Which of 10 crystals of four elements reaches a band gap of 1.38 eV, within 0.07 eV? We compute candidates one by one using r2SCAN in GPAW. We take structures that were relaxed beforehand with PBEsol, not with the method of these calculations.

We already have the mean atomic mass of each candidate, listed here:

| candidate | structure | mean atomic mass (u) |
|---|---|---|
| ZnAg2SnS4 | Ama2 | 66 |
| ScGaCu2O4 | P-3m1 | 38 |
| Al3Ga4InP8 | Pm | 45 |
| Al4SbAs2P | I-4 | 51 |
| Ga3Sb3As4P2 | Cm | 78 |
| ScGa3In2N6 | P31m | 47 |
| BaSrPb2O6 | Fm-3m | 74 |
| MgHgTeSe | P3m1 | 108 |
| ZrCuSiAs | P4/nmm | 64 |
| NaLiIn2Te4 | I422 | 96 |

Earlier results for crystals of four elements show that those with a higher mean atomic mass mostly have a smaller band gap. This guides the choice of candidates. First candidate: BaSrPb2O6. Its band gap comes out at 0.00 eV. Too low. We pick ScGaCu2O4 with a lower mean atomic mass of 38 u and obtain 1.34 eV. That matches 1.38 eV, and the search ends with this crystal after two runs.